Here the question is which of 12 films that contain titanium has a work function of 3.4 eV, within 0.1 eV. To answer it, I calculate the work function with PBEsol in SIESTA, one crystal at a time.

For each candidate, the mean nearest-neighbour distance is known from earlier calculations and is given here.

```json
[
  {"candidate": "TiVSi4(010)", "crystal structure": "Amm2", "film": "7.0 Å", "mean nearest-neighbour distance (Å)": 2.4523},
  {"candidate": "Hf3Ti2Ta4(100)", "crystal structure": "–", "film": "7 Å, Ta at the surface", "mean nearest-neighbour distance (Å)": 2.8163},
  {"candidate": "ZrTiSiGe(001)", "crystal structure": "P2_1/m", "film": "13.6 Å", "mean nearest-neighbour distance (Å)": 2.5543},
  {"candidate": "TiSi(010)", "crystal structure": "Cmmm", "film": "6.2 Å", "mean nearest-neighbour distance (Å)": 2.6241},
  {"candidate": "ZrTiN2(11-20)", "crystal structure": "P-6m2", "film": "7.7 Å", "mean nearest-neighbour distance (Å)": 2.0736},
  {"candidate": "TiVCN(110)", "crystal structure": "P4/mmm", "film": "10.4 Å", "mean nearest-neighbour distance (Å)": 2.0244},
  {"candidate": "Ti3Ag(0001)", "crystal structure": "P6_3/mmc", "film": "9.6 Å", "mean nearest-neighbour distance (Å)": 2.8052},
  {"candidate": "TiMoN(110)", "crystal structure": "I4_1md", "film": "7.4 Å", "mean nearest-neighbour distance (Å)": 1.9821},
  {"candidate": "HfTiRu2(110)", "crystal structure": "–", "film": "9 Å, Ti at the surface", "mean nearest-neighbour distance (Å)": 2.6023},
  {"candidate": "TiN(110)", "crystal structure": "rock salt", "film": "6.0 Å", "mean nearest-neighbour distance (Å)": 2.0063},
  {"candidate": "Hf3Ti2Nb4(100)", "crystal structure": "–", "film": "7 Å, Nb at the surface", "mean nearest-neighbour distance (Å)": 2.7612},
  {"candidate": "TiNiSi2(001)", "crystal structure": "Pmmn", "film": "14.5 Å", "mean nearest-neighbour distance (Å)": 2.3621}
]
```

I choose the next candidate using a trend from earlier results: in films that contain titanium, a larger mean nearest-neighbour distance mostly comes with a larger work function.

I start with TiMoN(110), whose work function comes out as 3.1 eV. Since the value is too low, I choose a crystal with a larger mean nearest-neighbour distance, namely ZrTiN2(11-20) at 2.0736 Å. Its result is 3.1 eV. To bring the value up, I go to a crystal with a larger mean nearest-neighbour distance: TiNiSi2(001) (2.3621 Å). It gives 3.4 eV. That matches the target of 3.4 eV, and I stop after three runs.